Solution: picking one of the crystals of space group R3m with a set minimum direct gap

Using rSCAN in VASP, candidates among 10 crystals of space group R3m are calculated one by one until one has a minimum direct gap within 0.1 eV of 1.2 eV. All structures come from an earlier relaxation with r2SCAN, a different method. The table gives the known mean atomic mass of the candidates:

| candidate | mean atomic mass (u) |
|---|---|
| Al7Sb3P4 | 48.43 |
| Si3Ge5 | 55.93 |
| Zn2CdHgSe4 | 94.96 |
| Al4GaSb2As3 | 64.59 |
| InBP2 | 46.89 |
| Zn2CdHgS4 | 71.50 |
| Zn2CdHgTe4 | 119.27 |
| Al2Ga2InN5 | 37.83 |
| Ti2Si3C5 | 24.00 |
| ZrSiC2 | 35.83 |

Earlier results for crystals of space group R3m show that those with a higher mean atomic mass mostly have a smaller minimum direct gap. This guides the choice of the next candidate.

First comes Zn2CdHgS4. Its minimum direct gap is 1.0 eV.

Below the target: a lower mean atomic mass is needed, and Si3Ge5, at 55.93 u, gives 0.8 eV.

This is a step in the wrong direction: Si3Ge5 does not follow the rule of thumb, showing that mean atomic mass is not the only factor. The search continues. To bring the value up, ZrSiC2 is taken next, since its mean atomic mass is lower (35.83 u). The result is 1.3 eV.

Match found. The search is complete after three runs.